We calculate the mean nearest-neighbour distance of 8 crystals that contain cadmium with PBEsol in Quantum ESPRESSO 7.5, one candidate at a time, until one comes within 0.03 Å of 2.31 Å. We already have the mean atomic mass of all candidates. Here it is:

```
candidate	mean atomic mass (u)
BaLaCd4 (F-43m)	121.0
Zn5CdTe2S4 (Cm)	68.6
CdPbTeSe (R3m)	131.5
BeCd3SeS3 (R3m)	65.2
ZnCd3S4 (Pmm2)	66.4
Ca3MgCdO5 (Imm2)	33.7
CdSnPbCl6 (P312)	72.3
Cd2SeS (P-6m2)	84.0
```

Previous results for crystals that contain cadmium show mean nearest-neighbour distance mostly increasing with mean atomic mass, so the candidates are chosen with that in mind. Our first calculation is for Zn5CdTe2S4, with a result of 2.39 Å. The result is above the target. Next is BeCd3SeS3, whose mean atomic mass is lower at 65.2 u, and it comes out at 2.29 Å. Since the value is within the tolerance, this is the crystal the search was meant to find.